### Ti2MoN3 (P-3m1): adjusting pressure to reach a given mean nearest-neighbour distance

Target: a mean nearest-neighbour distance of 2.0629 Å for Ti2MoN3 (P-3m1), to within 0.0020 Å, by varying the pressure. Calculations were done with PBEsol in Quantum ESPRESSO 7.5. Only 0, 5, 10 and 20 GPa can be used as settings for the runs.

The run at 0 GPa comes out at 2.1026 Å.

Pressure usually brings the atoms closer together, as is well established. With the value too high, the search moves to 5 GPa and obtains 2.0920 Å.

Linearly, the target should lie near 18.7 GPa. The closest setting available is 20 GPa, and it gives 2.0636 Å.

This is close enough to 2.0629 Å, and the search ends after three runs.

The full sequence of runs is set out below in the order in which they were made.

```
pressure (GPa)  mean nearest-neighbour distance (Å)
0                                            2.1026
5                                            2.0920
20                                           2.0636
```